The task is to find the pressure that gives ScAl2Ga3N6 (P3m1) a lattice parameter c of 15.510 Å. The result may differ from the target by 0.010 Å. Each run uses PET-OMat-S in UPET. The only settings that can be computed are 0, 2, 4 and 8 GPa.

At 4 GPa, the first run gives 15.618 Å. The last value was too high. It is known that pressure usually shortens the lattice parameters. We therefore try 8 GPa. With this setting the result is 15.509 Å. This value is close enough to 15.510 Å. The search ends after two runs.